## The volume per atom of NbWCN (Pmma) as we varied the biaxial strain in the (001) plane

The question was at which biaxial strain in the (001) plane the volume per atom of NbWCN (Pmma) would reach 10.09 Å³, within 0.03 Å³, and we answered it with r2SCAN calculations in VASP. Only the settings -4.5, -3, -1.5 and 0 % are admissible for the calculations.

At 0 %, the starting point, the calculation gave 10.52 Å³. At this point the value was too high. We knew that stretching a crystal usually gives it more volume, so we moved to -1.5 %, which gave 10.30 Å³.

Joining the last two results with a straight line pointed to about -2.9 % for the target. The run at -3 %, the nearest available setting, gave 10.09 Å³. This was close enough to 10.09 Å³, so no further runs were needed.